The question is which of 9 crystals of space group F-43m that contain chlorine has a minimum direct gap of 2.633 eV, within 0.100 eV. The minimum direct gap is calculated with PBE in VASP, one candidate at a time.

The following table gives, for each candidate, the mean nearest-neighbour distance obtained in earlier calculations.

| candidate | mean nearest-neighbour distance (Å) |
|---|---|
| TlClO4 | 1.77 |
| CsClO4 | 1.79 |
| CsRbZrCl6 | 2.77 |
| CsRbHfCl6 | 2.75 |
| CsKLaAgCl6 | 2.98 |
| RbClO4 | 1.77 |
| KClO4 | 1.75 |
| CsKAgSbCl6 | 2.90 |
| CsKTeCl6 | 2.83 |

For crystals of space group F-43m that contain chlorine, earlier results show that a larger mean nearest-neighbour distance mostly goes with a smaller minimum direct gap, and this guides the choice.

For CsKAgSbCl6, the first candidate, the minimum direct gap comes out as 2.352 eV.

The result is too low, which points to a smaller mean nearest-neighbour distance. The next candidate is therefore CsRbHfCl6, with a mean nearest-neighbour distance of 2.75 Å, and it gives 4.223 eV.

Drawn through the last two results, a straight line meets the target at a mean nearest-neighbour distance of about 2.88 Å. Nearest among those left is CsKTeCl6, at 2.83 Å. It yields 2.853 eV.

The results so far, together with the rule that guided the search, place the mean nearest-neighbour distance of the wanted crystal between 2.83 Å and 2.90 Å, yet no untried candidate falls in that interval. The closest result, 2.853 eV, belongs to CsKTeCl6, and the search ends here after three runs.